# Strain along [001] under uniaxial stress as a handle on the volume per atom of Hg2TeSe (P-4m2)

So, for Hg2TeSe (P-4m2), we're looking for the strain along [001] under uniaxial stress where the volume per atom comes out at 33.822 Å³, within 0.020 Å³. Each run is a MACE-MPA-0 calculation in MACE. Before guessing, remember that the setting can only be -4.5, -3, -1.5 and 0 %, because those are the runs we are able to do.

We start at 0 % and get 34.058 Å³. Here is the reasoning. The value is too high, and stretching a crystal usually gives it more volume. Following that, we pick −3 % and get 33.828 Å³. That is within the tolerance, so we stop.